For ZrAg5Sn2 (Pmm2), we look for the biaxial strain in the (100) plane that gives a volume per atom of 20.054 Å³ within 0.040 Å³. Each run is a calculation with r2SCAN in VASP. Calculations can be carried out only at the following settings: -2, -1, 0, +1 and +2 %.

The first run, at 0 %, gives 19.647 Å³. Because the current value is too low and stretching a crystal usually gives it more volume, the setting is moved accordingly. The run at +2 % gives 20.077 Å³. This result lies within the tolerance of the target, and the search ends here.